# Searching among crystals of three elements for a given longitudinal speed of sound

Among 11 crystals of three elements, one with a longitudinal speed of sound of 3.37 km/s, within 0.08 km/s, is sought. Candidates are calculated one at a time with rSCAN in VASP. Earlier calculations supply the following values of mean nearest-neighbour distance:

```
candidate                  mean nearest-neighbour distance (Å)
HfPbO3 (cubic perovskite)                                2.228
Al4SbAs3 (P-43m)                                         2.499
MgBe2As2 (P-3m1)                                         2.387
HfPtGe (half-Heusler)                                    2.654
Ge4Se3S (Pm-3m)                                          2.784
MgCdO2 (P4/mmm)                                          2.262
HfSiC2 (P3m1)                                            1.943
HfNF (half-Heusler)                                      2.214
Ti3AuC (Pm-3m)                                           2.253
HfPtSi (half-Heusler)                                    2.625
Pb2TeS (P4/mmm)                                          3.138
```

The choice is guided by earlier results for crystals of three elements: where the mean nearest-neighbour distance is larger, values of longitudinal speed of sound are mostly lower. For HfNF, the first candidate, the longitudinal speed of sound is 5.90 km/s. This is more than the target, which points toward a larger mean nearest-neighbour distance. Pb2TeS, with 3.138 Å, gives 3.36 km/s. This is the crystal that was looked for, and the search ends.